## Which of the films that contain tellurium has the desired ionisation energy?

Among 10 films that contain tellurium, the search is for a crystal with an ionisation energy of 5.658 eV, allowing 0.040 eV. Each candidate's ionisation energy is computed in turn with PBE in VASP.

Earlier calculations provide the band gap of each candidate, as listed below.

| candidate | crystal structure | film | band gap (eV) |
|---|---|---|---|
| Li2Ga2TeSe3(11-20) | – | 8 Å, Te at the surface | 1.2 |
| CdTe(10-10) | wurtzite | 8.1 Å | 1.4 |
| Tl6TeO6(0001) | R-3 | 7.5 Å | 1.8 |
| Cd5Te2Se2S(11-20) | R3m | 4.5 Å | 1.9 |
| GeSn2Te2Se(010) | P2_1/m | 4.3 Å | 0.8 |
| Zn2Cd2Te3Se(11-20) | R3m | 8.9 Å | 1.4 |
| GaCuTeSe(010) | Cc | 8.3 Å | 1.0 |
| Cs2TeCl6(111) | Fm-3m | 18.7 Å | 2.8 |
| Pb3TeSe2(100) | Immm | 6.4 Å | 1.2 |
| Mg2Zn2HgTe5(11-20) | R3m | 9.0 Å | 1.6 |

For films that contain tellurium, earlier work suggests a general tendency: where the band gap is larger, the ionisation energy is mostly higher as well. The search makes use of this.

Beginning with Cs2TeCl6(111), the ionisation energy is found to be 6.167 eV.

The last result lies above the target, which points to a crystal with a smaller band gap. Cd5Te2Se2S(11-20), at 1.9 eV, produces 5.664 eV.

The result identifies this crystal as the one sought, which concludes the search.